### Biaxial strain in the (001) plane as a handle on the band gap of GeO2 (rutile)

The task is to find the biaxial strain in the (001) plane that brings the band gap of GeO2 (rutile) to 1.17 eV, within 0.01 eV, using PBE in VASP 6.6.1. The runs available to us cover 0, +0.5, +1 and +1.5 %, and nothing in between.

At 0 %, the first calculation comes out at 1.20 eV. Look at where we started: an end of the range, and the value was already too high. Only one direction is left, so we go to +0.5 %, which gives 1.17 eV. Close enough to 1.17 eV, and the search ends after two runs.